At what biaxial strain in the (001) plane does Ga6As5P (Cm) reach a minimum direct gap of 1.20 eV, to within 0.01 eV? To find out, we run HSE06@PBE calculations in GPAW at several settings. Before these calculations, the crystal structures had been relaxed with PBE. Only the following settings are available for runs: -2.25, -1.5, -0.75 and 0 %.

Our first setting is −2.25 %, which gives 1.31 eV. With the first run at the end of the range already too high, every remaining candidate lies on one side. The workflow picks −0.75 % and obtains 1.20 eV. This meets the target within the tolerance. The search took two runs in total.